Among 13 crystals of space group Pm-3m, one with an effective electron mass of 2.170 mₑ, within 0.080 mₑ, is sought. Calculations with GLLB-SC in GPAW are run one candidate at a time. All structures come from an earlier relaxation with PBEsol. We start from known values of the band gap. Earlier calculations give them for all candidates, as listed below.

| candidate | band gap (eV) |
|---|---|
| Ca3BiN | 1.555 |
| Cd3PbF8 | 4.798 |
| Sr4TeS3 | 4.231 |
| Sr3CaS4 | 4.777 |
| K3IO | 4.414 |
| K3BrO | 4.388 |
| Ca3AsN | 2.250 |
| Ca3PN | 2.428 |
| Ba3PbTe4 | 2.391 |
| Ba4TeS3 | 3.623 |
| CdPb3F8 | 6.801 |
| BaSr3F8 | 12.161 |
| Sr4Te3S | 3.572 |

Among crystals of space group Pm-3m, a larger band gap mostly goes with a larger effective electron mass. This follows from earlier results and guides the search.

For Ca3AsN, the first candidate, the calculated effective electron mass is 0.330 mₑ. Since the value is too low, we move to a larger band gap. The candidate is CdPb3F8 (6.801 eV), which gives 2.323 mₑ. Since the value is too high, we move to a smaller band gap. The candidate is Cd3PbF8 (4.798 eV), which gives 2.152 mₑ. The value fits the target within the tolerance. The search ends after three runs.